Runs with r2SCAN in the unnamed plane-wave code determine at which biaxial strain in the (0001) plane the volume per atom of NaNbO3 (R3m) equals 12.556 Å³, within 0.020 Å³. We can run calculations only at -1.5, -0.75, 0, +0.75 and +1.5 %.

Starting at -0.75 %, the calculation gives 12.350 Å³. The current result is too low, and stretching a crystal usually gives it more volume. The next run therefore uses +0.75 % and yields 12.561 Å³. The search ends at +0.75 % with 12.561 Å³, close enough to 12.556 Å³, after two runs.